For GaB2AsN2 (P3m1), we search for the pressure that gives a density of 5.41 g/cm³, within 0.01 g/cm³, using PBEsol as implemented in VASP 6.6.1. We compute this quantity only at 0, 2.5, 5, 7.5 and 10 GPa.

A first calculation at 0 GPa gives 5.20 g/cm³. Because pressure raises the density and the present value is too low, we choose 2.5 GPa as the next setting. It gives 5.27 g/cm³. A straight line through the last two runs reaches the target at about 7.5 GPa. The nearest available setting, 7.5 GPa, gives 5.40 g/cm³. This result lies within the tolerance, and the search ends.